The minimum direct gap of GaInP2 (R3m) is to be brought to 0.747 eV, within 0.004 eV, by choosing the pressure. PBEsol calculations in VASP 6.6.1 are used. The possible settings are 0, 0.5, 1 and 1.5 GPa. Values between them were not calculated.

The first run is made at 0 GPa. The result is 0.659 eV. A result that is too low at an extreme setting leaves settings on one side only. The search therefore continued with 0.5 GPa. This run gave 0.689 eV. By a linear estimate, the target lies at about 1.47 GPa. The run is made at 1.5 GPa, the nearest possible setting. It yields 0.749 eV. The result lies within the tolerance. No further runs were needed.

The runs are collected in the table below. They are listed in the order in which they were carried out.

| pressure (GPa) | minimum direct gap (eV) |
|---|---|
| 0 | 0.659 |
| 0.5 | 0.689 |
| 1.5 | 0.749 |